There are 8 crystals that contain titanium to choose from. We want one whose effective electron mass is 2.61 mₑ, to within 0.09 mₑ. The effective electron mass is calculated for each candidate in turn, with SIESTA at the AM05 level. All calculations start from structures relaxed with r2SCAN. The minimum direct gap of every candidate is already known from earlier calculations. Here they are.

```
candidate                  minimum direct gap (eV)
TiSi2GeO8 (P3m1)                               4.6
TiSiO4 (P6_3mc)                                4.0
ZrTiSnPb3O9 (Cm)                               2.8
BaTiO3 (cubic perovskite)                      1.9
Ba2ZrTiO6 (Pmm2)                               2.7
Ba2SrTi3O9 (Cmmm)                              1.9
CsLuTi2O6 (Amm2)                               3.0
Ba2TiPbO6 (P4/mmm)                             1.1
```

For crystals that contain titanium, earlier results link minimum direct gap and effective electron mass. A larger minimum direct gap usually means a larger effective electron mass. The choice follows that link.

The search begins with CsLuTi2O6, which gives 1.69 mₑ. Below target. The next choice is TiSiO4, with a larger minimum direct gap of 4.0 eV. Its result is 2.67 mₑ. The result is close enough to the target. So this crystal is the one we wanted.